We ask at which strain along [1-100] under uniaxial stress the density of TaSiC2 (P6_3mc) reaches 8.03 g/cm³, within 0.01 g/cm³, and answer with PET-OMAD-S calculations in UPET. Runs are available at -2.25, -1.5, -0.75 and 0 % and at no other setting.

We start at 0 % and obtain 7.93 g/cm³. With the value too low, the study turns to the side that the physics favours, because stretching a crystal usually lowers its density. It runs −0.75 % and obtains 7.96 g/cm³.

The last two runs define a straight line that hits the target at about −2.50 %. We calculate at the nearest available setting, −2.25 %, which gives 8.03 g/cm³. This is within the tolerance, so the search ends.